To find which of 9 crystals that contain nickel reaches a minimum direct gap of 2.861 eV (within 0.100 eV), candidates were run one by one with mBJ in VASP. Prior to the calculations, each structure was relaxed with r2SCAN.

Listed below is the mean atomic mass of each candidate, known in advance.

\begin{tabular}{lrr}
\hline
candidate & structure & mean atomic mass (u) \\
\hline
ScNiSb & half-Heusler & 75 \\
Na2NiO2 & Immm & 27 \\
La4NiO8 & Cmmm & 57 \\
HfNiO3 & R3c & 57 \\
NiSnO3 & R3c & 45 \\
ScNiP & half-Heusler & 45 \\
K2NiF6 & Fm-3m & 28 \\
TiNiO3 & R3c & 31 \\
ScNiBi & half-Heusler & 104 \\
\hline
\end{tabular}

As earlier results for crystals that contain nickel show, a higher mean atomic mass usually means a smaller minimum direct gap. Candidates are chosen with this in mind. Starting with La4NiO8 gives a minimum direct gap of 1.694 eV. The value is below target. A lower mean atomic mass should help, so TiNiO3 (mean atomic mass 31 u) was run next and gives 2.875 eV. Result within tolerance: TiNiO3, with 2.875 eV. Runs made: two runs.